# Choosing the strain along [001] under uniaxial stress at which KLaTi2O6 (I-42m) attains a required volume per atom

We want the strain along [001] under uniaxial stress at which KLaTi2O6 (I-42m) has a volume per atom of 11.813 Å³, within 0.007 Å³. To find it, runs are made with PBEsol in Quantum ESPRESSO. The choice of settings is limited to -1, 0, +1 and +2 %, and no further values can be calculated.

The search starts at 0 %. The result there is 11.713 Å³.

As things stand the result is too low. We know that stretching a crystal usually gives it more volume, and this points towards +2 %. That setting gives 11.811 Å³. The result falls within the tolerance, so no further runs are needed. In all, two runs were made.